Finding the share of Al replaced by Ga that gives AlN (single layer) a chosen mean nearest-neighbour distance

Target: a mean nearest-neighbour distance of 1.8288 Å ± 0.0020 Å for AlN (single layer). Setting varied: share of Al replaced by Ga. Method: PBE, run in Quantum ESPRESSO 7.5. Only the settings 0, 25, 50, 75 and 100 % are available for runs.

A first run at 25 % yields 1.8125 Å. The result falls short of the target. A second run, at 0 %, shows the direction and gives 1.8068 Å. A straight line through the last two runs reaches the target at about 96 %. The nearest available setting is 100 %, which gives 1.8543 Å. Drawing a straight line through the last two results puts the target near 46 %. The run at 50 %, the nearest setting, gives 1.8178 Å. A linear estimate from the last two runs gives about 65 %. The next run uses the nearest setting, 75 %, and gives 1.8297 Å. The target 1.8288 Å is met within the tolerance, and the search ends.